At what biaxial strain in the (0001) plane does the band gap of WMoSe2S2 (P3m1) come to 1.253 eV, within a tolerance of 0.010 eV? This is settled by calculations at the G0W0@PBE level in VASP. The crystal structures had previously been relaxed with PBE+D3(BJ). Calculations are, however, available only at -4.5, -3, -1.5 and 0 %, so the answer must be drawn from these settings alone.

The calculation at -1.5 % returns 1.192 eV. The value falls short of the target. Since one run alone does not reveal the direction of change, a further calculation is performed at -3 %, yielding 1.232 eV.

Since the previous step fell short, the setting is advanced to -4.5 %, where the result is 1.288 eV. Between the neighbouring settings -4.5 % and -3 % the result passes through the target of 1.253 eV, but neither setting brings it within the tolerance. The nearest result is that of -3 %, namely 1.232 eV. Interpolating linearly, the target would be reached at approximately -3.6 %.

The table that follows sets out all of these runs in the sequence in which they were performed.

| strain (%) | band gap (eV) |
|---|---|
| -1.5 | 1.192 |
| -3 | 1.232 |
| -4.5 | 1.288 |